## Which of the crystals of space group I-4m2 has the wanted longitudinal speed of sound

The task is to find, among 13 crystals of space group I-4m2, one with a longitudinal speed of sound of 4.5 km/s ± 0.2 km/s. Candidates are calculated one by one with SevenNet-0 in SevenNet 0.13.0.

The mean nearest-neighbour distance of each candidate is known from earlier calculations. The table lists it.

| candidate | mean nearest-neighbour distance (Å) |
|---|---|
| TaNbB2O8 | 1.5783 |
| Cd3Se2S | 2.6360 |
| Cu4SiGeO8 | 1.7849 |
| Hg3Se2S | 2.6632 |
| Zn4CuO5 | 1.9947 |
| NiPtSi | 2.4029 |
| TiAl2Ir | 2.7567 |
| HfTiSiGeO8 | 1.7630 |
| NbSi2BiO8 | 1.7512 |
| ZrSiGeSnO8 | 1.7793 |
| YScP2O8 | 1.6737 |
| Zn3Se2S | 2.4303 |
| InAgAu2 | 2.9656 |

Among crystals of space group I-4m2, those with a larger mean nearest-neighbour distance mostly have a lower longitudinal speed of sound. Earlier results show this. The search uses it.

1. The search starts with Zn4CuO5. The result is 5.6 km/s.
2. This is above the target. A candidate with a larger mean nearest-neighbour distance is needed, and NiPtSi (2.4029 Å) is chosen. It gives 4.5 km/s.

NiPtSi gives 4.5 km/s, which meets the target of 4.5 km/s. The search needed two runs.